# A target band gap among crystals that contain zinc

The task: find one of 14 crystals that contain zinc whose band gap is 1.40 eV, within 0.09 eV. We calculate candidates one by one with LDA in SIESTA. The geometries are those relaxed with r2SCAN, not with the method used for the values.

We already know the mean atomic mass for each candidate:

| candidate | structure | mean atomic mass (u) |
|---|---|---|
| ZnCd3HgSe5 | Cc | 99.81 |
| Zn2CdHg3Se3S3 | P31m | 98.17 |
| Zn5PbSe6 | P3m1 | 83.99 |
| Zn4AlInO7 | P6_3/mmc | 39.64 |
| MgZn2O3 | Cm | 33.84 |
| Zn2SeS | Cm | 60.45 |
| Zn3SiO | Imma | 48.04 |
| ZnCd5W2N8 | P1 | 69.20 |
| Zn3Ru | I4/mmm | 74.30 |
| MgZnW2N4 | Imm2 | 64.17 |
| MgZn4O5 | C2/m | 36.58 |
| ZnGeN2 | Pna2_1 | 41.51 |
| Zn2Pb2SeS3 | P3m1 | 90.04 |
| Mg6ZnO7 | I4/mmm | 23.09 |

For crystals that contain zinc, earlier results link the two properties: when the mean atomic mass is higher, the band gap is mostly smaller. We choose candidates with this in mind.

The first candidate is Zn2Pb2SeS3. Its band gap comes out as 0.64 eV. We need a higher value, so we move to a lower mean atomic mass. MgZnW2N4 has 64.17 u and gives 0.51 eV. MgZnW2N4 breaks the rule of thumb. Its result moves away from the target. The mean atomic mass alone does not decide. We continue. We need a higher value, so we move to a lower mean atomic mass. Zn4AlInO7 has 39.64 u and gives 1.44 eV. The answer is Zn4AlInO7. It gives 1.44 eV, after three runs in total.